This brief looks for the strain along [11-20] under uniaxial stress at which CdCN2 (R-3m) has a volume per atom of 13.040 Å³, to within 0.008 Å³. The calculations use PBEsol and are run with the unnamed plane-wave code. For reference, the available settings are -1.5, -0.75, 0, +0.75 and +1.5 %, and no others.

Starting at 0 %, the calculation gives 13.015 Å³.

The current value is too low. From physics, stretching a crystal usually gives it more volume, so the search steps to +1.5 %. This gives 13.097 Å³.

From the last two runs, a linear estimate gives roughly +0.46 %. The next run is at +0.75 %, the nearest available setting, with a result of 13.056 Å³.

Neither 0 % nor +0.75 % gives a result within the tolerance, although the target of 13.040 Å³ lies between them and they are neighbours. The closer of the two is +0.75 %, at 13.056 Å³. Linear interpolation puts the target at about +0.46 %.